At which biaxial strain in the (001) plane does the mean nearest-neighbour distance of GaInP2 (Pmn2_1) come to 2.4329 Å, within 0.0009 Å? Calculations with GFN1-xTB in tblite are used to answer this. Calculations are available only at the following settings: -2.25, -1.5, -0.75 and 0 %.

The search starts at 0 %, with a result of 2.4446 Å. It is known that stretching a crystal usually moves its atoms apart. As the value was too high, the search moved to -0.75 %, and the result was 2.4401 Å. Linear estimation from the last two runs places the target near -1.95 %. The closest available setting, -2.25 %, gives 2.4313 Å. The runs at -2.25 % and -0.75 % enclose the target, so the next run is placed at -1.5 %, yielding 2.4356 Å. The target of 2.4329 Å falls between the results for -2.25 % and -1.5 %, which are neighbouring settings. Both results miss it by more than the tolerance. The nearest is -2.25 %, which gives 2.4313 Å. On a straight line between the two, the target corresponds to roughly -1.97 %.

The table below lists all runs described above, in the order in which they were made.

| strain (%) | mean nearest-neighbour distance (Å) |
|---|---|
| 0 | 2.4446 |
| -0.75 | 2.4401 |
| -2.25 | 2.4313 |
| -1.5 | 2.4356 |